Crystals of space group C2/m screened for Young's modulus

Goal: find, among 14 crystals of space group C2/m, a crystal whose Young's modulus is within 10.0 GPa of 276.8 GPa. The Young's modulus of each candidate is calculated separately with PET-OMat-S+D3(BJ) in UPET. Earlier calculations give the volume per atom of each candidate, listed below.

```
candidate  volume per atom (Å³)
MgCdI4                   34.703
GaCuI4                   29.964
Y2ScAlN4                 12.098
BaSe3                    28.845
GaAuBr4                  28.763
Y2ScGaN4                 12.458
TiSn2S6                  21.285
ZrHf2S6                  21.604
BiSbSe3                  27.404
Ag2BiAsS4                19.912
YAlInN3                  11.719
VSn4S10                  21.540
Y2ScInN4                 13.171
CaCdCl4                  26.285
```

Earlier results show a trend for crystals of space group C2/m. Those whose volume per atom is larger mostly have a lower Young's modulus, and this guides the selection.

For MgCdI4, the first candidate, the Young's modulus comes out at 24.3 GPa.

Too low. Next is Y2ScInN4, whose volume per atom is smaller at 13.171 Å³. Result: 263.0 GPa.

Linear estimate from the last two results: a volume per atom of about 11.926 Å³. Nearest remaining candidate: Y2ScAlN4 (12.098 Å³). Result: 280.4 GPa.

With this result the crystal in question is found, after three runs.